This search looks for the pressure at which the volume per atom of Zr2HfGeO8 (P-4m2) hits 10.65 Å³ to within 0.03 Å³, using PET-OMat-S as implemented in UPET. Runs are possible only at 0, 2.5, 5 and 10 GPa.

At 5 GPa the result is 10.94 Å³. Our last value was too high, and since pressure lowers the volume per atom, we know where to look next. The run at 10 GPa gives 10.65 Å³. This is within the tolerance, and the search is complete after two runs.